The aim was to find the biaxial strain in the (0001) plane for which the minimum direct gap of Na2TaNbO6 (R3) equals 2.678 eV within 0.010 eV. All runs used AM05 in VASP. The structures entering these calculations had been optimized with r2SCAN. Calculations are available only at the following settings: -1, 0, +1 and +2 %.

The first run, at 0 %, gives 2.769 eV.

As the result lies above the target and a single run does not indicate which way to proceed, we tried +2 %, which gives 2.619 eV.

Drawing a straight line through the two most recent runs gives an estimate of about +1.2 %. The nearest setting available is +1 %, which yields 2.681 eV.

The tolerance is thus satisfied, and the search terminates after three runs.